# Matching a wanted ionisation energy within films with (11-20) faces

This section looks for an ionisation energy of 6.4 eV, within 0.1 eV, among 13 films with (11-20) faces. We compute the ionisation energy of each candidate separately, with HSE06 in VASP. These calculations start from structures relaxed beforehand with PBE.

The table below gives the band gap of every candidate. These values come from earlier calculations.

| candidate | crystal structure | film | band gap (eV) |
|---|---|---|---|
| AlIn2P3(11-20) | P3m1 | 8.2 Å | 2.1 |
| Ge2PbTe3(11-20) | – | 13 Å, Pb at the surface | 0.9 |
| Zn2SeS(11-20) | P3m1 | 5.9 Å | 3.5 |
| MgAl2N2(11-20) | R-3m | 9.1 Å | 1.5 |
| Cu3AuSO(11-20) | R3m | 9.8 Å | 1.9 |
| ZnCdTe2(11-20) | P3m1 | 9.0 Å | 2.5 |
| MnCdS2(11-20) | R3m | 8.2 Å | 2.2 |
| CdPbTeSe(11-20) | R3m | 6.5 Å | 2.3 |
| ScAgS2(11-20) | R3m | 7.5 Å | 2.9 |
| NaBiS2(11-20) | R-3m | 8.1 Å | 2.6 |
| Si2GeSn(11-20) | P3m1 | 6.2 Å, H-capped | 2.7 |
| Cd2TeSe(11-20) | P3m1 | 6.8 Å | 2.4 |
| In2SbAs(11-20) | P3m1 | 6.8 Å | 1.3 |

The choice follows a trend seen in earlier results for films with (11-20) faces. Those with a larger band gap mostly have a higher ionisation energy. We start with ZnCdTe2(11-20). The calculated ionisation energy is 5.9 eV. This is too low. So a crystal with a larger band gap is next: ScAgS2(11-20), with a band gap of 2.9 eV. It gives 6.4 eV. The crystal matches the target within the tolerance. The search ends.